**Finding the share of S replaced by Se that gives GeS (R3m) a target mean nearest-neighbour distance**

I searched for the share of S replaced by Se at which the mean nearest-neighbour distance of GeS (R3m) comes to 2.6124 Å, with a tolerance of 0.0060 Å, running rVV10 in the unnamed code. I can only run the calculations at 0, 25, 50, 75 and 100 %, so the answer has to come from one of those settings.

I started at 100 % and got 2.6924 Å. With the first run placed at one end of the range of settings and its result too high, all remaining candidates lie on a single side. Among them, 50 % comes next, and it gives 2.5807 Å. A straight line through the last two runs reaches the target at about 64 %. The nearest setting I can use is 75 %, which gives 2.6108 Å. That falls inside the tolerance, and the search took three runs in total.

Here are all the runs I just described, in the order I made them:

```
share replaced (%)  mean nearest-neighbour distance (Å)
100                                              2.6924
50                                               2.5807
75                                               2.6108
```